Among 10 crystals of space group Fm-3m, one with a formation energy of -1.5669 eV/atom is sought. The tolerance is 0.1000 eV/atom. Calculations run one by one with VASP 6.6.1 and PBEsol. Earlier calculations provide the mean nearest-neighbour distance for all candidates. The table gives them.

<table>
<tr><th>candidate</th><th>mean nearest-neighbour distance (Å)</th></tr>
<tr><td>Ta3Fe</td><td>2.7262</td></tr>
<tr><td>CoW3</td><td>2.6616</td></tr>
<tr><td>Cs2AlCuCl6</td><td>2.6071</td></tr>
<tr><td>Cs2CdHgCl6</td><td>2.8264</td></tr>
<tr><td>VMo3</td><td>2.6740</td></tr>
<tr><td>Rb2MgZnH6</td><td>2.1048</td></tr>
<tr><td>TaZn2AlO6</td><td>2.0134</td></tr>
<tr><td>K3MoBr6</td><td>2.8851</td></tr>
<tr><td>SrCaHf2O6</td><td>2.2086</td></tr>
<tr><td>Ba2LaPO6</td><td>2.0398</td></tr>
</table>

For crystals of space group Fm-3m, the mean nearest-neighbour distance and the formation energy tend to rise together. A larger mean nearest-neighbour distance usually means a higher formation energy. The search uses this pattern.

1. For Ba2LaPO6, the first candidate, the formation energy is -2.8615 eV/atom.
2. The result falls short. Next comes SrCaHf2O6, with a larger mean nearest-neighbour distance of 2.2086 Å. The calculation gives -3.4110 eV/atom.
3. The step to SrCaHf2O6 went the wrong way. The rule of thumb does not always hold. The mean nearest-neighbour distance is one factor among others. A result that is too low calls for a larger mean nearest-neighbour distance. The candidate Ta3Fe has 2.7262 Å. It yields -0.0006 eV/atom.
4. The value is too high. The search moves to a smaller mean nearest-neighbour distance. For CoW3, with 2.6616 Å, the result is 0.2487 eV/atom.
5. The calculation for CoW3 did not bring the target closer. Clearly the mean nearest-neighbour distance does not decide alone. The search continues. A smaller mean nearest-neighbour distance should lower the result. Candidate Cs2AlCuCl6 (2.6071 Å) gives -1.5382 eV/atom.

This result meets the target of -1.5669 eV/atom. The search ends with this crystal.